For Al2NiCu4 (R3m), which biaxial strain in the (0001) plane brings the volume per atom to 12.98 Å³, give or take 0.02 Å³? We find out by running PET-OMat-S in UPET 0.3.1. Keep in mind that the runs are limited to 0, +0.75, +1.5 and +2.25 %.

A first run at 0 % comes out at 12.59 Å³. The current value is too low. From physics, stretching a crystal usually gives it more volume, so the search moves on to +0.75 %. The result is 12.71 Å³. From a linear estimate, the target should lie near +2.44 %. The closest setting available is +2.25 %, giving 12.97 Å³. That meets the target: at +2.25 %, the value is 12.97 Å³, after three runs in total.